**Screening crystals that contain bismuth by band gap**

We search 12 crystals that contain bismuth for a band gap of 0.994 eV within 0.100 eV, computing one candidate at a time with PBEsol in Quantum ESPRESSO.

We start from known values. The next table gives the mean nearest-neighbour distance of each candidate from earlier work.

| candidate | structure | mean nearest-neighbour distance (Å) |
|---|---|---|
| Sn3Bi2 | Pn-3m | 3.120 |
| ScBiO3 | R3m | 2.046 |
| AlBBiAs | R3m | 2.247 |
| KBiS2 | R-3m | 2.917 |
| MgReBiSb | I4/mmm | 2.912 |
| BaSrHf2Au4Bi4 | R3m | 2.896 |
| Sr2TaBiO6 | R-3 | 2.118 |
| AgBiTe2 | R-3m | 2.999 |
| ZrCoBi | half-Heusler | 2.661 |
| CaTa2Bi2O9 | I4/mmm | 2.091 |
| CaBi3 | Cu3Au type | 3.476 |
| YBi2O4F | P4/mmm | 2.352 |

The choice follows a trend from earlier results for crystals that contain bismuth. Where the mean nearest-neighbour distance is larger, the band gap is mostly smaller.

The first candidate is Sn3Bi2, and its band gap comes out as 0.000 eV. The value is too low. Next is ZrCoBi, whose mean nearest-neighbour distance of 2.661 Å is smaller, and the result is 1.007 eV. That matches the target of 0.994 eV, and the search ends after two runs.